# Search over share of Te replaced by Se for a chosen electron affinity of HfTeS (single layer)

The question is which share of Te replaced by Se brings the electron affinity of HfTeS (single layer) to 4.908 eV, within 0.010 eV. Each run uses r2SCAN in VASP. Available settings for runs: 0, 25, 50, 75 and 100 %, and none in between.

The first run, at 100 %, gives 4.958 eV. The first run used the extreme setting and gave a value that is too high, so only settings on one side remain. The next is 50 %, which gives 4.877 eV. A straight line through the last two runs reaches the target at about 69 %. The nearest available setting, 75 %, gives 4.943 eV. No available setting hits 4.908 eV. The results for the neighbours 50 % and 75 % bracket it without either falling within tolerance. The best is 50 % at 4.877 eV. Linear interpolation estimates about 62 %.